# Finding the pressure at which K3Bi (Fm-3m) reaches a target mean nearest-neighbour distance

We determine at what pressure the mean nearest-neighbour distance of K3Bi (Fm-3m) comes to 3.71 Å within a tolerance of 0.01 Å. The calculations are carried out with MACE-MPA-0 in MACE. Within the present set of calculations, the setting can take only the values 0, 0.5, 1 and 1.5 GPa, and values in between are not accessible.

A first calculation at 0 GPa gives a value of 3.74 Å. As the current result is too high and pressure usually brings the atoms closer together, the search continues on the side this indicates, with 1 GPa. That run gives 3.65 Å. Drawing a straight line through the two most recent results, we estimate that the target is reached near 0.33 GPa. We therefore run at 0.5 GPa, the closest available setting, and obtain 3.69 Å. The target of 3.71 Å is bracketed by the results for 0 GPa and 0.5 GPa, two neighbouring settings, but both remain outside the tolerance. Of the two, 0.5 GPa comes closest with 3.69 Å. Linear interpolation suggests that the target would be met at about 0.30 GPa.